# Locating a target minimum direct gap for Cl (Cmce) by scanning the pressure

At which pressure does Cl (Cmce) attain a minimum direct gap of 3.24 eV, within 0.01 eV? TASK calculations in GPAW 26.7.0 address this. Prior to these calculations, the geometries were relaxed using HSE06+D3. Within this study, simulations are restricted to 0, 1.5, 3 and 6 GPa.

We start at 0 GPa and obtain 3.51 eV. Here the first setting, taken from one end of the range, gave too high a result. Consequently, the search moves to 3 GPa, which gives 3.31 eV. The last step went the right way but not far enough, so 6 GPa is next. It gives 3.25 eV. This value is within the tolerance, and the search stops here after three runs.